### Which biaxial strain in the (0001) plane sets the band gap of ScGa2InO6 (R3) to a given value

Target: band gap of ScGa2InO6 (R3) equal to 5.05 eV within 0.02 eV, varying biaxial strain in the (0001) plane. Method GLLB-SC, code GPAW 26.7.0. The structures had been relaxed with r2SCAN beforehand. Only -1.5, -0.75, 0, +0.75 and +1.5 % can be run, and nothing in between.

A first run at -1.5 % yields 5.18 eV. Too high at the extreme setting means the remaining settings are all on one side. The next run uses 0 % and returns 5.04 eV. The target was 5.05 eV, and this result is within the tolerance, which ends the search. If exactly 5.05 eV is wanted, interpolating the runs gives roughly -0.107 %.